### ScInN2 (P3m1): choosing the biaxial strain in the (0001) plane to obtain a given bulk modulus

For ScInN2 (P3m1), the aim is a bulk modulus of 150.63 GPa, within 1.00 GPa, and the quantity to be varied is the biaxial strain in the (0001) plane. The calculations were carried out at the PBEsol level in Quantum ESPRESSO. Calculations are, however, available only at -3, -2, -1 and 0 %, so the answer must be drawn from these settings alone.

The first run, at 0 %, gives 139.36 GPa.

-2 % is taken next, because the first run, made at the outermost setting, returned a value that was too low and so left only one direction open. The value at -2 % is 154.31 GPa.

Between -2 % and 0 % the target must be crossed, and so -1 % is chosen next. The result is 147.10 GPa.

The search ends without success. Settings -2 % and -1 % are adjacent and bracket the target of 150.63 GPa, yet both results fall outside the tolerance. Of these, -1 % comes closest, giving 147.10 GPa, and a straight line between the two results would meet the target at roughly -1.5 %.